The lattice parameter a of ZrO2 (CdI2 type) should come to 3.2911 Å, within 0.0010 Å. Runs with PBE+D3(BJ) in VASP 6.6.1 search for the share of O replaced by N that gives it. Settings are limited to 0, 5.56, 8.33 and 16.67 %.

The search starts at 0 %, which gives 3.2659 Å. The opening run took the outermost setting and fell short of the target. This leaves a single direction open. Moving to 5.56 % gives 3.2737 Å. A straight line through the two latest runs hits the target at about 18.0 %. At 16.67 %, the nearest available setting, the result is 3.2918 Å. The result is within tolerance, which ends the search after three runs.